Here the task is to find which biaxial strain in the (001) plane gives TiCoSb (half-Heusler) a density of 7.46 g/cm³, within 0.01 g/cm³, and PET-OMAD-S calculations in UPET 0.3.1 do the work. Now, runs can be done at 0, +0.8, +1.6 and +2.4 %, but not at any other setting.

Our opening run at 0 % yields 7.71 g/cm³. What we have so far is too high. Physics helps here: stretching a crystal usually lowers its density. Following that, the next setting is +0.8 %, and it gives 7.63 g/cm³. From the last two runs, a straight line suggests about +2.50 %. So +2.4 % is next, being the nearest we have, and it comes out at 7.46 g/cm³. That is close enough, and with three runs made the search is finished.